Which pressure gives Sr2HfSnO6 (Fm-3m) the volume per atom we want

You want to know what pressure brings the volume per atom of Sr2HfSnO6 (Fm-3m) to 13.530 Å³, give or take 0.020 Å³. I find out with PBE in VASP. The available runs cover 0, 2, 4 and 6 GPa, with nothing in between.

Starting at 0 GPa, I get a value of 14.014 Å³. So far the value comes out too high. I choose 2 GPa next because pressure lowers the volume per atom, and it gives 13.839 Å³. A straight line through the last two results points to about 5.5 GPa. I run 6 GPa, the closest setting available, and it gives 13.520 Å³. It falls within the tolerance, which ends the search after three runs.